Search for a target formation energy among crystals that contain indium

This section searches 10 crystals that contain indium for a formation energy of −0.1574 eV/atom, with a tolerance of 0.0100 eV/atom. The formation energy of each candidate is computed in turn with VASP at the PBEsol level.

Earlier calculations provide the mean nearest-neighbour distance for all candidates, as listed below.

| candidate | mean nearest-neighbour distance (Å) |
|---|---|
| NbInGe2O6 (P4/mmm) | 2.111 |
| InCuO (C2/m) | 1.984 |
| Ga2In6Te6SeS (P1) | 2.879 |
| Ga3InAs4 (P3m1) | 2.476 |
| In6Sb3AsP2 (Pmm2) | 2.676 |
| AlGaIn8As10 (Cm) | 2.564 |
| InCoCuAg (P3m1) | 2.574 |
| Al2Ga2In2Sb5As (Pm) | 2.626 |
| InTlAu2S4 (P222_1) | 2.391 |
| AlIn4Sb2As3 (R3m) | 2.647 |

The choice was guided by earlier results for crystals that contain indium, in which a larger mean nearest-neighbour distance mostly comes with a higher formation energy.

Starting with InCoCuAg, the calculated formation energy is 0.1902 eV/atom. The result is too high, so a crystal with a smaller mean nearest-neighbour distance is chosen next: InTlAu2S4, with 2.391 Å. It gives −0.1546 eV/atom. This is the crystal being searched for, and the search ends after two runs.